Search for the strain along [001] under uniaxial stress at which AlInSbP (Pmm2) reaches a set band gap

At which strain along [001] under uniaxial stress does the band gap of AlInSbP (Pmm2) come to 0.415 eV, within 0.007 eV? I settle this with PBE calculations in FLEUR MaX-R8.1. For the structures, I used those obtained earlier by relaxation with PBEsol. The set of settings I can compute is fixed to -3, -2, -1 and 0 %, and no other setting can be checked.

Run 1 is at 0 %. It gives 0.318 eV. -1 % is my second choice: the first run sat at one end of the available settings and returned a value that was too low, so the remaining options all lie on one side. The run with -1 % gives 0.356 eV. The linear estimate from the last two runs is about -2.6 %. The closest setting is -3 %. It gives 0.428 eV. With the target between the values at -3 % and -1 %, the next run is at -2 %. It yields 0.394 eV. The search ends without a match. Neighbouring settings -3 % and -2 % bracket the target of 0.415 eV, yet both results stay outside the tolerance. I record -3 % as the closest, with 0.428 eV, and note that linear interpolation puts the target at about -2.6 %.